Among 11 crystals of space group C2, we are looking for one whose volume per atom is 29.27 Å³, to within 0.60 Å³. Each candidate is calculated in turn with PET-OMAD-S in UPET 0.3.1.

For every candidate, the mean atomic mass is known in advance and listed below.

| candidate | mean atomic mass (u) |
|---|---|
| Al2Ga4AsP2N3 | 42.65 |
| HfTiSi3Ge | 63.87 |
| Al6Sb2AsP3 | 47.77 |
| AlIn4SbAs2P2 | 81.98 |
| Al2Ga2InSb4As | 87.02 |
| Mg2Cd2P2BrCl | 56.34 |
| AlIn3As2N2 | 68.66 |
| CdHg2Te3 | 149.40 |
| Li2In2Te3S | 82.30 |
| HfSi2O6 | 36.74 |
| Zn2Sn2SbP3 | 72.86 |

We can use what earlier results tell us about crystals of space group C2. In these, the ones with a higher mean atomic mass mostly also have a larger volume per atom, and this steers the search.

1. Starting with AlIn3As2N2, we find a volume per atom of 19.35 Å³.
2. The value lies below the target, so we turn to CdHg2Te3, whose mean atomic mass of 149.40 u is higher. It comes out at 30.09 Å³.
3. Too high. The next candidate should have a lower mean atomic mass, so we pick Li2In2Te3S, with 82.30 u, and get 29.51 Å³.

The search ends with Li2In2Te3S, whose result of 29.51 Å³ meets the target of 29.27 Å³ after three runs.